**Crystals that contain gallium: selection by shear modulus**

Search among 13 crystals that contain gallium for a shear modulus of 119.00 GPa (tolerance 2.00 GPa). Each candidate run separately, SevenNet-l3i5 in SevenNet 0.13.0. Known values of volume per atom from previous calculations, per candidate:

| candidate | structure | volume per atom (Å³) |
|---|---|---|
| ScGaN2 | P4/mmm | 10.8 |
| Al2GaSbAs2 | I-4m2 | 26.1 |
| ZnGa2In2CuO8 | Pm | 12.1 |
| Al2GaInSbP3 | P1 | 24.4 |
| Ga2In2Sb3P | R3m | 30.5 |
| TaGa6W | C2/m | 15.5 |
| La2ScGaO6 | Fm-3m | 12.7 |
| GaCu6Ge | Pmm2 | 12.7 |
| Ga2Cd3Pt3 | Pmm2 | 18.9 |
| GaBAsN | P3m1 | 13.1 |
| ScZn2GaIn2O8 | Pm | 12.6 |
| GaInAsN | P3m1 | 19.7 |
| AlGa3In2As6 | P3m1 | 25.7 |

Guide for the search: in earlier results for crystals that contain gallium, shear modulus mostly falls as volume per atom rises, a larger volume per atom going with a lower shear modulus.

TaGa6W first. Result 19.29 GPa. Below target, so smaller volume per atom next: ScGaN2, volume per atom 10.8 Å³, gives 119.45 GPa. Accepted as the crystal looked for. Total: two runs.